For CaF2 (fluorite), the biaxial strain in the (001) plane is varied until the mean nearest-neighbour distance equals 2.362 Å within 0.001 Å. Each run is a PET-MAD-S 1.6+D3(BJ) calculation in UPET. The set of permitted settings is -1, -0.5, 0, +0.5 and +1 %. Runs outside this set are not possible.

The search starts at 0 %, which gives 2.352 Å. The current value is too low. Since stretching a crystal usually moves its atoms apart, the next run uses +1 %. It gives 2.362 Å. The result meets the target of 2.362 Å within tolerance. The search ends after two runs.